### Screening crystals with the hcp structure by bulk modulus

The aim was to find, among 9 crystals with the hcp structure, one whose bulk modulus is 329.83 GPa to within 10.00 GPa, calculating candidates one after another with PBEsol in SIESTA.

Earlier calculations provide the mean nearest-neighbour distance for the candidates, as summarised in the table.

| candidate | mean nearest-neighbour distance (Å) |
|---|---|
| Al | 2.8444 |
| Ru | 2.6354 |
| Pd | 2.7225 |
| Ag | 2.8797 |
| Pb | 3.4600 |
| Fe | 2.3821 |
| Li | 3.0309 |
| Hf | 3.0906 |
| Mg | 3.1432 |

Among crystals with the hcp structure, a larger mean nearest-neighbour distance has mostly gone with a lower bulk modulus in earlier results, and this guides which candidate to try.

Starting with Pb, we obtain 46.25 GPa.

This is too low, so we turned to a crystal with a smaller mean nearest-neighbour distance: Pd, whose mean nearest-neighbour distance is 2.7225 Å, gives 209.00 GPa.

As this falls short of the target, we moved to Fe, a crystal with a smaller mean nearest-neighbour distance (2.3821 Å), which gives 336.72 GPa.

With this the target of 329.83 GPa is met within the tolerance, and this crystal is the answer.